At which share of Al replaced by Co does the volume per atom of Al (fcc) reach 12.382 Å³, within 0.400 Å³? Runs with PBE in GPAW 26.7.0 answer this. Only the settings 0, 25, 50, 75 and 100 % are available for calculation, and no values in between can be run.

The first run, at 50 %, gives 11.672 Å³.

The value is too low. One run gives no direction, so the next run is at 25 %, giving 13.696 Å³.

Between the adjacent settings 25 % and 50 % the result crosses 12.382 Å³, but neither lands within the tolerance, so no available setting fits. The nearest result is 11.672 Å³, from 50 %. A straight line through both results meets the target at roughly 41 %.